## The electron affinity of films that contain selenium and the search for a target value

Using SCAN in VASP, we calculate the electron affinity of 12 films that contain selenium one by one until a value of 3.057 eV, within 0.060 eV, is found. Before these calculations, the structures were relaxed with a different method, PBE.

The table below lists the band gap of each candidate, as known from earlier calculations.

```
candidate	crystal structure	film	band gap (eV)
Mg2SeS(11-20)	P3m1	10.3 Å	3.507
BeCd2Se2S(010)	Imm2	12.3 Å	1.715
KAg3Se2(110)	C2/m	4.2 Å	2.433
Si5Se2O8(001)	–	9 Å, Se at the surface	2.788
Cd6Te5Se(10-10)	P31m	6.9 Å	1.941
GaPSe4(100)	I-4	12.0 Å	1.597
Pb4SeS3(10-10)	R-3m	6.2 Å	0.501
HgSe(10-10)	P3_221	12.4 Å	1.573
PbSe(110)	rock salt	11.0 Å	0.264
MgZnSeS(11-20)	P3m1	10.1 Å	2.916
GeSn2Te2Se(11-20)	P3m1	8.7 Å	0.805
Sn2SeS(100)	Pmn2_1	8.2 Å	1.143
```

We know from earlier results that, within films that contain selenium, a larger band gap usually comes with a smaller electron affinity, and we let this guide the choice.

We begin with Cd6Te5Se(10-10), whose electron affinity comes out at 3.830 eV.

We are above the target, so a crystal with a larger band gap comes next. For MgZnSeS(11-20), with 2.916 eV, the value is 3.368 eV.

This is too high, so the next candidate should have a larger band gap. We take Mg2SeS(11-20), with a band gap of 3.507 eV, and obtain 3.028 eV.

This crystal therefore meets the target of 3.057 eV within the tolerance, and the search ends after three runs.